### Which strain along [010] under uniaxial stress gives Al4GaInP6 (C222) the minimum direct gap I wanted

I searched for the strain along [010] under uniaxial stress at which the minimum direct gap of Al4GaInP6 (C222) comes to 2.328 eV, with a tolerance of 0.003 eV, running HSE06@PBE in GPAW. Before these calculations, the geometries had already been relaxed with PBEsol. My runs are limited to -1.5, -0.75, 0, +0.75 and +1.5 %, with nothing in between.

My first run was at +0.75 %, which gives 2.258 eV. That is too low, and one run doesn't tell me which way to go, so I made a second run at +1.5 %. It gives 2.228 eV. A straight line through the last two runs reaches the target at about -1.00 %. The nearest setting I can use is -0.75 %, which gives 2.321 eV. The last step helped but wasn't enough, so I went further to -1.5 %, which comes out at 2.329 eV. That is within the tolerance, so I stopped there. Between the runs, an interpolation puts exactly 2.328 eV at about -1.406 %.